Calculations with SevenNet-0 in SevenNet are used to find the biaxial strain in the (0001) plane at which the in-plane stress of MnFeCo9Pt (P3m1) comes to -3.0 GPa, allowing a deviation of 0.6 GPa. Only the settings -2, -1, +1 and +2 % are accessible to calculation.

The first run, at +1 %, gives 3.1 GPa.

The next run uses -1 % and gives -3.1 GPa. This setting was chosen because the value so far was too high, and more stretching needs more tensile stress.

The deviation from the target is within the tolerance, and the search ends here.

An interpolation between the runs places the exact value of -3.0 GPa at approximately -0.97 %.